The 8 films that contain oxygen are searched for an ionisation energy of 7.241 eV, within 0.050 eV, by calculating one candidate at a time with SCAN+rVV10 in VASP. Structures had been relaxed with HSE06 before these calculations. For each candidate, the band gap from earlier calculations is as follows.

```
candidate         crystal structure    film  band gap (eV)
GeO2(101)                  P4_12_12   8.2 Å          3.912
TaGaO4(001)                    P2/c  12.4 Å          3.437
Sr2ScBiO6(11-20)                R-3  11.6 Å          1.776
LaBiO4(001)                    C2/c  10.3 Å          1.217
CaSnO3(11-20)                   R-3  11.0 Å          2.847
ZnGeO3(001)                    Pnma  10.0 Å          1.888
Ca2PtO4(100)                   Pbam   8.6 Å          0.490
Bi2SeO6(110)                   Ccce  10.7 Å          3.099
```

The choice is guided by earlier results for films that contain oxygen: where the band gap is larger, the ionisation energy is mostly higher as well.

The search starts with CaSnO3(11-20), whose ionisation energy comes out as 6.558 eV. To bring the value up, TaGaO4(001) with a larger band gap (3.437 eV) is calculated next: 7.227 eV. This crystal meets the target 7.241 eV within the tolerance and ends the search after two runs.